## Finding the share of S replaced by Se that sets the band gap of Cu2HgSiS4 (I-42m)

This search looks for the share of S replaced by Se at which the band gap of Cu2HgSiS4 (I-42m) comes to 0.239 eV, within 0.020 eV. Each run uses r2SCAN in the unnamed plane-wave code. Only the values 0, 25, 50, 75 and 100 % can be sampled in the calculations.

The search begins at 75 %, which gives 0.366 eV.

The result is above the target. A single run cannot show the direction, so the next run is at 100 %. It gives 0.225 eV.

This value is close enough to the target. The search is complete after two runs.